For Si2GeO6 (C222), the aim was to find the biaxial strain in the (010) plane at which the mean nearest-neighbour distance came to 1.6579 Å, to within 0.0006 Å. This was done by calculations with PBE, using SIESTA. Only the settings 0, +1, +2 and +3 % were open to calculation.

A first run was made at +1 %. It gave 1.6538 Å. The value obtained so far was too low. Since stretching a crystal usually moves its atoms apart, the next run used +3 %, which gave 1.6616 Å.

A linear estimate from the last two runs placed the target near +2.1 %. The run was made at the nearest available setting, +2 %, and gave 1.6579 Å. This lay within the tolerance of the target, and the search ended there after three runs.